Among 12 crystals that contain nitrogen, the aim was to find one with a density of 6.3 g/cm³ within 0.1 g/cm³. The density was calculated for one candidate at a time with r2SCAN+D3(BJ) in VASP. The mean atomic mass was already known for every candidate and is listed below.

| candidate | mean atomic mass (u) |
|---|---|
| InB2N3 (P-6m2) | 29.74 |
| GaB2N3 (P-6m2) | 22.23 |
| AlB2N3 (P-6m2) | 15.10 |
| AlB3As2N6 (P3m1) | 24.44 |
| InBPN (P-6m2) | 42.65 |
| AlB6N7 (Fmm2) | 13.56 |
| Al2GaBN4 (Amm2) | 23.82 |
| Te2H3C4NO (P-1) | 30.57 |
| NiH12C12N2Cl4 (P-1) | 12.41 |
| ZnSnN2 (P2_1/c) | 53.03 |
| LiSi2N3 (Cmc2_1) | 17.52 |
| NaLiSi4N6 (Cm) | 18.86 |

Among crystals that contain nitrogen, earlier results showed that the density was mostly higher where the mean atomic mass was higher, and candidates were chosen accordingly. The search began with Al2GaBN4, which gave 2.9 g/cm³. As the last result was too low, the search moved to a higher mean atomic mass and took ZnSnN2 (53.03 u), giving 6.3 g/cm³. With this result, the crystal that was looked for had been found.